The task is to find the pressure at which WMo2N3 (Cmc2_1) has a lattice parameter b of 14.7209 Å, to within 0.0070 Å. Calculations with r2SCAN, performed in VASP, provide the answer. The setup permits calculations at 0, 2.5, 5, 7.5 and 10 GPa, and no other values can be chosen.

The first run, at 0 GPa, gives 14.8141 Å. It is known that pressure usually shortens the lattice parameters. With the present value too high, the search therefore continues with 2.5 GPa, and the result is 14.7772 Å. Since the previous step did not go far enough, the search continues at 5 GPa, with the result 14.7418 Å. From the last two runs, a linear estimate gives about 6.5 GPa. The next run is made at 7.5 GPa, the setting closest to it, with the result 14.7074 Å. Although the target of 14.7209 Å lies between the results for 5 GPa and 7.5 GPa, which are adjacent among the available settings, neither is close enough. Setting 7.5 GPa comes closest, with 14.7074 Å. Interpolating linearly, the target would be reached at about 6.5 GPa.